### Matching a required mean nearest-neighbour distance within a set of crystals of space group Cmcm

Which of 12 crystals of space group Cmcm has a mean nearest-neighbour distance of 2.0091 Å, within 0.0500 Å? The mean nearest-neighbour distance is calculated with PET-MAD-S 1.6 in UPET, one candidate at a time.

Each candidate's mean atomic mass, known beforehand, is listed below.

| candidate | mean atomic mass (u) |
|---|---|
| Ag | 108 |
| CsAgCl2 | 78 |
| SrLi2Nb2O7 | 33 |
| NaY2CuS4 | 49 |
| CaSn | 79 |
| Ni2AuSn | 108 |
| BaSi6 | 44 |
| Ca2AuC | 72 |
| ZrPt | 143 |
| CaSO4 | 23 |
| MgSeO4 | 28 |
| Zr2HfCN2 | 67 |

Earlier results for crystals of space group Cmcm show that those with a higher mean atomic mass mostly have a larger mean nearest-neighbour distance. Used this to choose the next candidate.

1. Run 1: Zr2HfCN2, with a mean nearest-neighbour distance of 2.2765 Å.
2. Going to a lower mean atomic mass because the value is too high: NaY2CuS4, mean atomic mass 49 u, result 2.5563 Å.
3. This went the wrong way. NaY2CuS4 does not follow the rule, so there is more to it than the mean atomic mass. Search continues. Since the last result is too high, tried CaSO4 (a lower mean atomic mass, 23 u) and got 1.6242 Å.
4. The last two results, joined by a straight line, meet the target at a mean atomic mass of about 34 u. Of the remaining crystals, SrLi2Nb2O7 (33 u) is closest. It gives 2.0025 Å.

Match found: this is the crystal that was looked for. Search closed.